The pressure at which the Fermi velocity of VAl3 (I4/mmm) reaches 2.27 ×10⁵ m/s, within 0.01 ×10⁵ m/s, is determined from calculations with LDA in VASP. Runs are possible at 0, 3, 6 and 12 GPa only, and no other settings were considered.

The initial run is performed at 0 GPa and gives 2.15 ×10⁵ m/s. With the first run placed at the extreme setting and its value too low, all remaining candidates lay on one side. Of these, 6 GPa was calculated next and yielded 2.22 ×10⁵ m/s.

The last two runs define a straight line that meets the target near 10.3 GPa. The closest setting that can be used is 12 GPa, which gives 2.27 ×10⁵ m/s. The result therefore agrees with the target of 2.27 ×10⁵ m/s within the tolerance, so no further runs were made. In total, three runs were required.